I searched for the biaxial strain in the (0001) plane at which the longitudinal speed of sound of ScGaN2 (P3m1) comes to 7.267 km/s, with a tolerance of 0.020 km/s, running PBEsol in Quantum ESPRESSO. Keep in mind that I can only compute at -2, -1, 0, +1 and +2 %.

At 0 % the first calculation gives 7.111 km/s. That falls short of the target. With only one run the direction is unknown, so I checked +2 %, which gives 6.802 km/s.

Fitting a straight line to the last two points puts the target near −1.0 %, so I ran the closest available setting, −1 %, and got 7.198 km/s. Right direction, not far enough. Going on to −2 % gives 7.254 km/s. That is within the tolerance, so I stopped there.